At which strain along [0001] under uniaxial stress does the minimum direct gap of ZnS (wurtzite) reach 2.12 eV, within 0.01 eV? Calculations with PBEsol in Quantum ESPRESSO answer this. We can compute the crystal only at 0, +0.75, +1.5 and +2.25 %.

At +2.25 %, the calculation returns 2.01 eV. The search starts at an extreme setting, and the value there is too low. That leaves only one direction to go. Setting +1.5 % comes next and yields 2.07 eV. Fitting a straight line to the last two runs, we expect the target at about +0.87 %. The run at +0.75 %, the nearest setting, returns 2.12 eV. This result lies close enough to the target of 2.12 eV, and the search ends after three runs.

The table that follows brings the runs together in the order in which we performed them.

```
strain (%),minimum direct gap (eV)
2.25,2.01
1.5,2.07
0.75,2.12
```